Control of the maximum zone-centre phonon frequency without LO shift of HfTeSe (single layer) by the biaxial strain in its plane

Using PBE in VASP 6.6.1, we determine the biaxial strain in its plane at which HfTeSe (single layer) attains a maximum zone-centre phonon frequency without LO shift of 191 cm⁻¹, to within 1 cm⁻¹. We compute this quantity only at 0, +1.2, +2.4 and +3.6 %.

The first run, at +1.2 %, gives 196 cm⁻¹.

Being too high, this result needs a second run to indicate the direction. At +2.4 %, we obtain 191 cm⁻¹.

The result meets the tolerance, and no further runs are needed.